The target is a volume per atom of 11.597 Å³ for YSc2AlN4 (Cm), with a tolerance of 0.030 Å³. The setting varied is biaxial strain in the (100) plane, and each point is calculated with PBEsol in VASP. The accessible settings are limited to -1.5, -0.75, 0, +0.75 and +1.5 %.

We start at +0.75 % and obtain 11.524 Å³. The search moves to +1.5 %, because the value is too low and stretching a crystal usually gives it more volume. The result there is 11.659 Å³. Between the neighbouring settings +0.75 % and +1.5 %, the result crosses 11.597 Å³, but neither setting lands within the tolerance. The nearest result is 11.659 Å³, at +1.5 %. Interpolating linearly between the two gives about +1.16 % for the target.